Using PET-OMAD-S in UPET, we look for the share of Cd replaced by Mg at which CdTe (wurtzite) reaches a lattice parameter c of 7.4816 Å, allowing 0.0060 Å either way. Only a fixed set of settings is available for runs, namely 0, 25, 50, 75 and 100 %.

At 25 %, the first calculation gives 7.5069 Å. That is too high, and from one run we cannot tell which way to go, so the second run is at 75 %. It gives 7.4459 Å.

A linear estimate based on the last two runs lands at about 46 %. The run at the nearest setting, 50 %, gives 7.4805 Å. The target of 7.4816 Å is met within the tolerance, and the search ends here.